# Adjusting biaxial strain in the (110) plane to reach a target minimum direct gap for K2Si2O5 (I4_1/a)

The question is which biaxial strain in the (110) plane brings the minimum direct gap of K2Si2O5 (I4_1/a) to 4.508 eV, within 0.002 eV. It is answered by PBEsol calculations carried out with Quantum ESPRESSO 7.5. Runs are available at -2, -1, 0, +1 and +2 % and at no intermediate or further settings.

The first calculation is done at 0 % and gives 4.498 eV. The first value is under the target. To find which way to go, −2 % is tried next, which gives 4.514 eV. Drawing a straight line through the last two points puts the target near −1.2 %. The run at −1 %, the nearest available setting, gives 4.509 eV. The result is within the tolerance, which ends the search. In total, three runs were needed.